Among 9 crystals with the spinel structure that contain selenium, we look for a density of 4.946 g/cm³, give or take 0.060 g/cm³. The candidates are calculated one after another using PET-OMAD-S in UPET.

We already have the mean atomic mass for all candidates, as listed below.

| candidate | mean atomic mass (u) |
|---|---|
| Y2MgSe4 | 74.00 |
| HgAl2Se4 | 81.49 |
| Zr2CuSe4 | 80.27 |
| CaCo2Se4 | 67.69 |
| Al2CdSe4 | 68.89 |
| Y2ZnSe4 | 79.87 |
| CuRh2Se4 | 83.61 |
| CaY2Se4 | 76.25 |
| Y2CdSe4 | 86.59 |

We let earlier results for crystals with the spinel structure that contain selenium guide the choice. In those, the ones with a higher mean atomic mass mostly have a higher density.

1. Our first calculation is for CaY2Se4, and it gives a density of 4.257 g/cm³.
2. Too low. We move to CuRh2Se4, whose mean atomic mass is higher at 83.61 u, and get 7.295 g/cm³.
3. From a straight line through the last two points, the target should sit at a mean atomic mass of about 77.92 u. Y2ZnSe4, at 79.87 u, is the closest one left and gives 5.078 g/cm³.

After three runs, the search ends without a match. Judging by the results so far and the rule that guided the search, the crystal we want should have a mean atomic mass between 76.25 u and 79.87 u, but none of the untried candidates falls in that range. The closest result came from Y2ZnSe4, at 5.078 g/cm³.